The aim is a mean nearest-neighbour distance of 1.9957 Å (tolerance 0.0004 Å) for NbMnN (I4_1md), to be reached by adjusting the biaxial strain in the (001) plane. All runs are carried out with VASP 6.6.1 at the PBEsol level. Calculations are available only at the settings -1, 0, +1 and +2 %.

Starting at −1 %, the calculation yields 2.0016 Å. At the outermost setting used in the first run, the value came out too high, which leaves only the settings on one side. Of these, 0 % is taken next and gives 1.9978 Å.

A linear estimate from the last two results places the target near +0.6 %. The closest setting available is +1 %, which yields 1.9959 Å. With this result inside the tolerance, the search is complete after three runs.